**Finding the biaxial strain in the (0001) plane that gives ScGa2InO6 (R3) a set mean nearest-neighbour distance**

Using SevenNet-0+D3(BJ) in SevenNet 0.13.0, we searched for the biaxial strain in the (0001) plane giving a mean nearest-neighbour distance of 2.0010 Å for ScGa2InO6 (R3), to within 0.0010 Å. Runs were possible only at -1.5, -0.75, 0, +0.75 and +1.5 %.

We started at 0 %, which gave 1.9871 Å. So far the value had been too low. As stretching a crystal usually moves its atoms apart, the search continued at +0.75 %, where the result was 1.9937 Å. Following a straight line through the previous two runs to about +1.58 %, we ran at the nearest setting, +1.5 %, and obtained 2.0006 Å. That result lay close enough to the target of 2.0010 Å, so no further runs were made.